Screening crystals that contain oxygen by band gap

The task: find one of 12 crystals that contain oxygen whose band gap is 0.546 eV, within 0.100 eV. We calculate candidates one by one with PBEsol in VASP. Here is the mean nearest-neighbour distance of each candidate, as known from earlier calculations.

| candidate | mean nearest-neighbour distance (Å) |
|---|---|
| CsAuO2 (P6_3/mmc) | 2.415 |
| CdSiGeSnO7 (P1) | 1.762 |
| Zr3GeO8 (I-42m) | 1.946 |
| Nb2CO (Imm2) | 2.228 |
| ScVPb2O6 (P4/mmm) | 2.079 |
| Ba5CdO6 (Pmmm) | 2.616 |
| HfSnO4 (P2_1/c) | 2.065 |
| Zr2GaAuO6 (Pmm2) | 2.009 |
| Hf3TiO8 (Amm2) | 1.997 |
| NaWO3 (cubic perovskite) | 2.103 |
| Na2ScInO4 (P-3m1) | 2.123 |
| MgZn8SnO10 (P-4) | 1.993 |

The choice follows a trend from earlier results for crystals that contain oxygen: a larger mean nearest-neighbour distance mostly comes with a smaller band gap. The first candidate is MgZn8SnO10. Its band gap comes out as 0.701 eV. We need a lower value, so we move to a larger mean nearest-neighbour distance. Zr2GaAuO6 has 2.009 Å and gives 0.590 eV. This crystal fits the target of 0.546 eV. We end the search here.